Identifying a crystal among crystals that contain cobalt with a required maximum lasting d-shell moment

Which of 8 crystals that contain cobalt has a maximum lasting d-shell moment of 1.7 μB, within 0.1 μB? The maximum lasting d-shell moment is calculated for one candidate at a time with PBEsol+DMFT in w2dynamics. The crystal structures had been relaxed beforehand with r2SCAN. DMFT describes the paramagnet at 600 K. The table below lists the maximum instantaneous d-shell moment of each candidate, taken from previous calculations.

<table>
<tr><th>candidate</th><th>max. instantaneous moment of a d shell (μB)</th></tr>
<tr><td>CrCoGe (P6_3/mmc)</td><td>3.31</td></tr>
<tr><td>CoPtH6 (R-3)</td><td>1.35</td></tr>
<tr><td>Co2ReGe (Heusler)</td><td>1.46</td></tr>
<tr><td>VCo2SiGe (Cmcm)</td><td>2.50</td></tr>
<tr><td>TiAl5Co (P4/mmm)</td><td>1.66</td></tr>
<tr><td>ZnCo2Si (P4/mmm)</td><td>1.31</td></tr>
<tr><td>CoGe2 (fluorite)</td><td>1.33</td></tr>
<tr><td>Ta2Al3Co (R-3m)</td><td>1.40</td></tr>
</table>

The selection is guided by a trend seen in earlier results for crystals that contain cobalt: those with a larger maximum instantaneous d-shell moment tend to have a larger maximum lasting d-shell moment.

The search starts with TiAl5Co, and the result is 0.1 μB.

The last value being too low, VCo2SiGe follows, with a larger maximum instantaneous d-shell moment of 2.50 μB. It returns 1.7 μB.

With this result inside the tolerance, the crystal is identified and the search stops.